The aim is to find the thickness of a film with (11-20) faces at which the ionisation energy of Al2PN (P3m1) equals 5.02 eV to within 0.02 eV. Calculations were performed with PBE in VASP. Within this data set, the setting takes the values 5.2, 7, 8.7 and 10.5 Å only.

Starting at 8.7 Å, the calculation gives 5.06 eV. This is above the target. A single run does not show which direction to take, so a second run was made at 5.2 Å, giving 5.38 eV. The previous change moved the value away from the target. A run on the opposite side, at 10.5 Å, gives 5.02 eV. The result agrees with the target of 5.02 eV within the tolerance, so no further runs were made.